Locating the wanted electron affinity among sheets that contain sulfur

Which of 12 sheets that contain sulfur has an electron affinity of 5.182 eV, within 0.050 eV? Candidates are calculated one at a time with PBE in GPAW. Crystal structures come from a prior relaxation with PBEsol.

Each candidate's band gap, as obtained in earlier calculations, is given here.

| candidate | band gap (eV) |
|---|---|
| InS | 2.0 |
| ZrPtSn2S8 | 1.1 |
| SnSO4 | 4.4 |
| NbHgSeS2 | 1.4 |
| HgPSeS2 | 1.8 |
| BiSb3Se2S4 | 0.8 |
| Zr3HfSe6S2 | 0.3 |
| Bi6Te6Se2S | 0.9 |
| ZrS3 | 1.1 |
| Hf2SnS6 | 1.0 |
| MoS2 | 1.8 |
| Hf2SeS3 | 0.7 |

Within sheets that contain sulfur, candidates with a larger band gap have mostly shown a smaller electron affinity in earlier results, which directs the selection. The first candidate is MoS2, with an electron affinity of 4.142 eV. Too low. A candidate with a smaller band gap is next, Zr3HfSe6S2 (0.3 eV), which gives 5.235 eV. The last two results give a linear estimate of about 0.4 eV for the band gap, so Hf2SeS3, at 0.7 eV, is next. It gives 5.148 eV. The search stops here, since this crystal matches 5.182 eV.